**Adjustment of the in-plane stress of Si2Ge3Sn (Cc) by variation of biaxial strain in the (001) plane**

For Si2Ge3Sn (Cc), the biaxial strain in the (001) plane was sought at which the in-plane stress equals 1.45 GPa to within 0.30 GPa, using VASP with r2SCAN. Only the settings -1.5, -0.75, +0.75 and +1.5 % can be used for the runs.

The search was started at −0.75 %, where a value of −1.38 GPa was obtained. Because more stretching needs more tensile stress, a result that is too low indicates on which side the next setting lies. +0.75 % was therefore run, giving 1.32 GPa. The required value of 1.45 GPa is reproduced within the tolerance. No further settings were tried.